Tuning the band gap of SiO2 (I-42d) by biaxial strain in the (001) plane

This search concerned the biaxial strain in the (001) plane needed for SiO2 (I-42d) to reach a band gap of 5.818 eV, within 0.008 eV. The band gap was calculated with PBEsol, using VASP 6.6.1. The calculations were restricted to the settings -2, -1, 0, +1 and +2 %, and no other values were accessible.

At 0 %, the first run gave 5.779 eV.

The value lay below the target, but one run did not indicate the direction of change. A second run at +2 % gave 5.693 eV.

A linear estimate from the last two runs put the target at about -0.9 %, so the next run was made at the nearest available setting, -1 %. It gave 5.818 eV.

This met the target within the tolerance, which concluded the search.